The aim is to find, among 14 crystals that contain silicon, a crystal whose Fermi velocity is 3.1 ×10⁵ m/s to within 0.2 ×10⁵ m/s. Candidates were calculated one after another using AM05 in Quantum ESPRESSO 7.5. Each candidate is listed below together with its known mean atomic mass.

\begin{tabular}{lr}
\hline
candidate & mean atomic mass (u) \\
\hline
Ni3Si (Cu3Au type) & 51 \\
TiNiSi2 (P4/mmm) & 41 \\
NiSi2 (fluorite) & 38 \\
MoSiC2 (P-4m2) & 37 \\
TiPdSi2 (Pmmm) & 53 \\
ZrSiCN (P4/mmm) & 36 \\
RuSi (rock salt) & 65 \\
RuSi (NiAs type) & 65 \\
CoRuSi2 (P4/mmm) & 54 \\
Li3Si (Cu3Au type) & 12 \\
Ir3Si (Cu3Au type) & 151 \\
NiRuSi2 (P4/mmm) & 54 \\
IrRuSi2 (P4/mmm) & 87 \\
TiPtSi2 (Pmmm) & 75 \\
\hline
\end{tabular}

Earlier results for crystals that contain silicon show that those with a higher mean atomic mass mostly have a lower Fermi velocity. This tendency guides the choice of the next candidate.

Starting with Li3Si, the result is 6.5 ×10⁵ m/s. The value lies above the target. RuSi (rock salt), whose mean atomic mass is higher at 65 u, is therefore calculated next and gives 3.3 ×10⁵ m/s. This is the crystal that was looked for, and the search concludes after two runs.